Finding the strain along [001] under uniaxial stress that sets the maximum zone-centre phonon frequency without LO shift of Al2NiRu (P4/mmm)

Which strain along [001] under uniaxial stress gives Al2NiRu (P4/mmm) a maximum zone-centre phonon frequency without LO shift of 365 cm⁻¹, within 1 cm⁻¹? Runs with PBE in the unnamed code are used to find it. Runs are available only at -0.8, 0, +0.8 and +1.6 %.

The search starts at +1.6 %. The result is 356 cm⁻¹.
The starting setting was the most extreme one available. Its value fell short of the target. Settings on the far side do not exist, so the search moved the other way. With +0.8 %, the value is 365 cm⁻¹.
The search finished after two runs. The last result is within the tolerance.